## Searching crystals of space group P-3m1 for a chosen minimum direct gap

Here are 12 crystals of space group P-3m1. We want one whose minimum direct gap comes to 2.089 eV, within 0.200 eV. Candidates are calculated one after another with HSE06@PBE in GPAW. Before these calculations, the structures had already been relaxed with r2SCAN. Each candidate comes with a known mean atomic mass:

```
candidate	mean atomic mass (u)
Nb2Pb4O9	77
GaAg2BiO4	70
MgBe2As2	38
Ba2NF	77
BaNa2S2	49
Cs2PtC2	97
SrZn2As2	74
MgBe2P2	21
MgBe2N2	14
CsInMo2O8	47
La2SO2	68
Rb2PdC2	60
```

Earlier results for crystals of space group P-3m1 show a pattern. Those with a higher mean atomic mass mostly have a smaller minimum direct gap. That helps steer the search. The first candidate is BaNa2S2. Its minimum direct gap comes out at 3.949 eV. This is above the target. A candidate with a higher mean atomic mass should help, and Nb2Pb4O9 has one, at 77 u. Its result is 3.789 eV. The result is too high. The next pick is Cs2PtC2, with a higher mean atomic mass of 97 u. It returns 2.122 eV. This crystal is the one the search was looking for.